We want to find the strain along [0001] under uniaxial stress at which FeNi2Pt (R-3m) has a density of 12.842 g/cm³, give or take 0.006 g/cm³. To do so, we run calculations with EAM in LAMMPS. Only the following settings can be computed: -1, -0.5, 0, +0.5 and +1 %.

Starting at 0 %, the calculation returns 12.797 g/cm³. It is known that stretching a crystal usually lowers its density. Because the result obtained so far is too low, the next run uses -0.5 %, and it yields 12.827 g/cm³. The last step went the right way but not far enough, so the next run is at -1 %, further on. It gives 12.856 g/cm³. Two adjacent settings, -1 % and -0.5 %, produce results on opposite sides of 12.842 g/cm³, but both are too far from it to count. The search therefore finds no suitable setting. The closest result belongs to -1 %, at 12.856 g/cm³, and linear interpolation between the two puts the target near -0.76 %.